The goal is a crystal with a formation energy of -2.5232 eV/atom, within 0.1000 eV/atom, from among 10 crystals that contain germanium. Each candidate is computed separately using r2SCAN in the unnamed plane-wave code.

For each candidate, the volume per atom is already available from previous calculations.

| candidate | volume per atom (Å³) |
|---|---|
| Si5Ge2C5 (Cm) | 15.556 |
| Nb2Ge2SnC (I-4m2) | 20.477 |
| ZrSiGe2O6 (Pmm2) | 12.351 |
| Pt7IrSi6Ge2 (Pm) | 15.270 |
| PdGeAs (half-Heusler) | 18.604 |
| Nb3Co3Si2GeSn (Pm) | 15.468 |
| GeSn3 (P3m1) | 32.060 |
| Si3GeO8 (P321) | 16.070 |
| PdIrGe2 (P2_1/c) | 15.809 |
| ZrGeO4 (P-4m2) | 10.667 |

Among crystals that contain germanium, a larger volume per atom has mostly gone with a higher formation energy in earlier results. The choice of candidates follows this. The search starts with ZrSiGe2O6, which gives -2.1530 eV/atom. To bring the value down, a candidate with a smaller volume per atom is taken: ZrGeO4, at 10.667 Å³. The result is -2.4855 eV/atom. This crystal is the one sought, and the search ends.